**Which pressure gives the wanted lattice parameter a for CaFe2S4 (I4_1/amd)**

The lattice parameter a of CaFe2S4 (I4_1/amd) should come to 6.257 Å, within 0.030 Å. I search over the pressure, with PBE in the unnamed plane-wave code. Only 0, 3, 6 and 9 GPa can be computed, so I stay with those.

At 0 GPa the result is 6.805 Å.
So far the result is too high. I know that pressure usually shortens the lattice parameters. That points to 6 GPa, and there I got 6.270 Å.
This result is within the tolerance, so no further runs are needed.